## Screening crystals of three elements for a target mean nearest-neighbour distance

Which of 11 crystals of three elements has a mean nearest-neighbour distance of 2.57 Å, to within 0.03 Å? To answer this, candidates are calculated one after another with HSEsol in the unnamed code. For all candidates, the mean atomic mass is available in advance, as shown below.

| candidate | structure | mean atomic mass (u) |
|---|---|---|
| SrTiO3 | cubic perovskite | 37 |
| MgCdS2 | P4/mmm | 50 |
| Ti2CN | Pnnm | 30 |
| Hf2AlSi2 | Immm | 88 |
| ZrSiO4 | I4_1/amd | 31 |
| Zr2AlSi2 | Immm | 53 |
| GaAu5P | P4/mmm | 155 |
| Ti3TaCu2 | P4/mmm | 75 |
| AlCuO2 | P6_3/mmc | 31 |
| Nb4CN2 | I-4m2 | 59 |
| In2BiSb | P4mm | 140 |

For crystals of three elements, earlier results indicate that the mean nearest-neighbour distance is mostly larger where the mean atomic mass is higher. This trend is used to choose the next candidate.

1. The first calculation, for AlCuO2, gives 1.85 Å.
2. Since the result is too low, the search moves to a higher mean atomic mass. The candidate Hf2AlSi2, whose mean atomic mass is 88 u, gives 2.54 Å.

This result matches the target within the tolerance, so the crystal is the one being looked for. The search required two runs.